## Finding the pressure at which YN (rock salt) reaches a target width of the top valence band

The task is to find the pressure at which YN (rock salt) has a width of the top valence band of 2.30 eV, to within 0.01 eV. Each run uses r2SCAN in the unnamed plane-wave code. Runs can only be done at -2, -1, 0, 0.9, 2.1, 4.5, 9, 15, 22.5 and 30 GPa. Nothing in between is available.

Starting at 0 GPa, the calculation returns 2.28 eV.

The first value lies below the target. Which way to move is not yet known, so a second run follows at 2.1 GPa, with 2.32 eV.

The linear estimate from the last two runs puts the target near 1.05 GPa. We run at 0.9 GPa, the closest setting, and obtain 2.30 eV.

The target of 2.30 eV is met within the tolerance, and the search finishes after three runs.